Which of the crystals of four elements has the wanted maximum zone-centre phonon frequency without LO shift

I looked for a maximum zone-centre phonon frequency without LO shift of 768 cm⁻¹, within 20 cm⁻¹, among 12 crystals of four elements. Each candidate was calculated in turn, using SevenNet-l3i5 in SevenNet 0.13.0.

Earlier calculations give the mean nearest-neighbour distance for each candidate:

| candidate | structure | mean nearest-neighbour distance (Å) |
|---|---|---|
| Hf3Ti2W3C4 | P3m1 | 2.31 |
| HfTiRu2O8 | P4mm | 2.12 |
| AlGa4InP6 | P3m1 | 2.40 |
| NbVCN | P3m1 | 2.13 |
| Sc2TaNbO8 | P2 | 1.97 |
| ZrAl2PbO6 | P-3m1 | 1.95 |
| CoPtIr2Si4 | Pm | 2.37 |
| Al2SnPbO6 | P-3m1 | 1.96 |
| NiPd2SiGe2 | P-4m2 | 2.52 |
| SrLi2Ta2O7 | I4/mmm | 2.05 |
| Y2VGaO7 | Cm | 1.87 |
| Cd4TeSeS2 | P3m1 | 2.62 |

For crystals of four elements, earlier results show a clear trend. A larger mean nearest-neighbour distance usually means a lower maximum zone-centre phonon frequency without LO shift. So I picked candidates with that in mind.

HfTiRu2O8 came first, with a result of 681 cm⁻¹.

That is too low, so I picked a crystal with a smaller mean nearest-neighbour distance: SrLi2Ta2O7, at 2.05 Å. It gave 763 cm⁻¹.

That matches 768 cm⁻¹ within the tolerance. This is the one. It took two runs.